### Crystals of space group Pnma: crystal with a given band gap

Question: which of the 10 crystals of space group Pnma has a band gap of 4.38 eV, within 0.20 eV? The band gap is calculated with r2SCAN+D3(BJ)-ATM in the unnamed plane-wave code, one candidate at a time.

The table lists the mean nearest-neighbour distance of each candidate as obtained in earlier calculations.

| candidate | mean nearest-neighbour distance (Å) |
|---|---|
| LaLuO3 | 2.2339 |
| LaLuSe3 | 2.7995 |
| MoTeSe | 2.5907 |
| SrHfO3 | 2.1671 |
| LaLuS3 | 2.6771 |
| PdGe | 2.4869 |
| LaScO3 | 2.1521 |
| MoSeS | 2.4415 |
| CsCSN | 1.7850 |
| AgSbS | 2.4636 |

In earlier results for crystals of space group Pnma, the band gap is mostly smaller where the mean nearest-neighbour distance is larger. This is used to select among the candidates.

Run 1, LaLuSe3: 2.19 eV. Too low. Next candidate, smaller in mean nearest-neighbour distance: AgSbS (2.4636 Å), with 0.32 eV. Result for AgSbS: further from the target, against expectation from mean nearest-neighbour distance. The search continues nonetheless. Since the last result is too low, the next candidate has a smaller mean nearest-neighbour distance: CsCSN, at 1.7850 Å, giving 4.74 eV. Above the target, so the choice moves to a larger mean nearest-neighbour distance. LaScO3 (2.1521 Å) gives 4.51 eV. This crystal is the one sought, and the search ends.